### Adjusting the pressure to set the mean nearest-neighbour distance of W2SeS3 (P3m1)

The search concerned W2SeS3 (P3m1): at which pressure would its mean nearest-neighbour distance be 2.415 Å, within 0.001 Å? It was carried out with PET-OMat-S+D3(BJ) in UPET. No settings other than 0, 1.5, 3 and 4.5 GPa could be used for the runs.

The first run, at 0 GPa, gave 2.430 Å. The current result was too high. As pressure usually brings the atoms closer together, the setting was moved to 1.5 GPa, where the value came out at 2.424 Å. The change had been in the right direction but too small. A run further on, at 4.5 GPa, gave 2.415 Å. This result met the target of 2.415 Å within the tolerance, which ended the search after three runs.

The following table gathers all the runs in the order in which they were made.

| pressure (GPa) | mean nearest-neighbour distance (Å) |
|---|---|
| 0 | 2.430 |
| 1.5 | 2.424 |
| 4.5 | 2.415 |